**Which biaxial strain in the (001) plane gives the wanted density for NiW (P4/mmm)**

Target: a density of 15.500 g/cm³ for NiW (P4/mmm), within 0.020 g/cm³. The setting to vary is the biaxial strain in the (001) plane. All runs use r2SCAN in VASP. Settings are fixed in advance. They are -1.6, -0.8, 0, +0.8 and +1.6 %, and runs are possible at these only.

The first run is at 0 %. It gives 15.337 g/cm³.

The value so far is too low. It is known that stretching a crystal usually lowers its density. The next setting is therefore −0.8 %. It gives 15.435 g/cm³.

A straight line through the last two runs reaches the target at about −1.33 %. The nearest available setting is −1.6 %. It gives 15.510 g/cm³.

That is close enough to 15.500 g/cm³. No further runs are needed.